The problem is to find which of 9 crystals of four elements has an estimated Vickers hardness of 6.20 GPa, within 0.20 GPa. The estimated Vickers hardness is calculated with r2SCAN in the unnamed plane-wave code, for one candidate at a time. Earlier calculations provide the bulk modulus for every candidate. These values are collected below.

\begin{tabular}{lr}
\hline
candidate & bulk modulus (GPa) \\
\hline
Al2GaSbAs2 (P3m1) & 65 \\
Al2Ga3InN6 (P31m) & 191 \\
GaIn5SbP5 (P3m1) & 63 \\
In4SbAsP2 (Amm2) & 57 \\
AlIn2BP4 (Cm) & 83 \\
Ga4In2As3P3 (P1) & 73 \\
Ga6Sb3As2P (P3m1) & 61 \\
AlGaAsN (P222\_1) & 112 \\
AlGaSbP (Pmm2) & 68 \\
\hline
\end{tabular}

Among crystals of four elements, a higher bulk modulus has mostly gone together with a higher estimated Vickers hardness in earlier results. We use this tendency to choose among the candidates.

1. We begin with Al2Ga3InN6, for which the calculation gives 16.27 GPa.
2. The value lies above the target, which points to a crystal with a lower bulk modulus. For Ga4In2As3P3, with 73 GPa, the result is 6.62 GPa.
3. The last two results suggest, on a straight line, a bulk modulus of about 68 GPa. We therefore calculate AlGaSbP, whose bulk modulus of 68 GPa is the closest remaining, and obtain 6.31 GPa.

The value is within the tolerance of the target, and this crystal is the one sought.